One candidate at a time, calculations with EAM in LAMMPS determine the Debye temperature until one of 12 crystals of the Cu3Au type gives 289.23 K within 4.00 K. Each candidate already has a calculated mean nearest-neighbour distance from earlier work, listed here:

\begin{tabular}{lr}
\hline
candidate & mean nearest-neighbour distance (Å) \\
\hline
AuPt3 & 2.8365 \\
CoCu3 & 2.5438 \\
AgPt3 & 2.7720 \\
CuPt3 & 2.6998 \\
Cu3Pd & 2.6166 \\
Ni3Au & 2.5963 \\
Co3Ag & 2.6319 \\
Co3Pd & 2.5888 \\
NiPd3 & 2.7055 \\
NiAg3 & 2.8199 \\
FeAg3 & 2.8283 \\
CoPd3 & 2.7028 \\
\hline
\end{tabular}

For crystals of the Cu3Au type, earlier results link a larger mean nearest-neighbour distance to a lower Debye temperature in most cases. The choice of the next candidate follows this trend.

The first candidate is AuPt3. Its Debye temperature is 203.88 K. The value is too low, so Cu3Pd, with a smaller mean nearest-neighbour distance of 2.6166 Å, comes next and gives 259.92 K. Too low. A candidate with a smaller mean nearest-neighbour distance follows, namely CoCu3 at 2.5438 Å, and yields 367.87 K. By a linear estimate, the target corresponds to a mean nearest-neighbour distance of about 2.5968 Å. Of the candidates left, Ni3Au with 2.5963 Å comes closest and returns 288.16 K. With this match, the search concludes after four runs.